### Going through crystals of space group Fmmm to match a density

Which of 11 crystals of space group Fmmm has a density of 2.075 g/cm³, within 0.400 g/cm³? To find out, we run rev-vdW-DF2 calculations in CP2K, one candidate per run.

For every candidate, we already know the mean atomic mass, listed here:

| candidate | mean atomic mass (u) |
|---|---|
| Cs2Pd2PtSe4 | 110 |
| NbW2 | 154 |
| Cs2Pd3Se4 | 100 |
| AlW2 | 132 |
| C | 12 |
| Cs2Pt3Se4 | 130 |
| TaMo2 | 124 |
| Cs2PdPt2Se4 | 120 |
| TiW2 | 139 |
| WMo2 | 125 |
| TaW2 | 183 |

So for crystals of space group Fmmm, earlier results say the mean atomic mass and the density mostly rise together. A higher mean atomic mass tends to mean a higher density, and we pick on that basis.

We start with TaMo2, whose density comes out as 12.590 g/cm³. The result exceeds the target, and the search turns to a lower mean atomic mass. The choice is C, at 12 u, which yields 2.269 g/cm³. This is the crystal that meets 2.075 g/cm³, and we stop.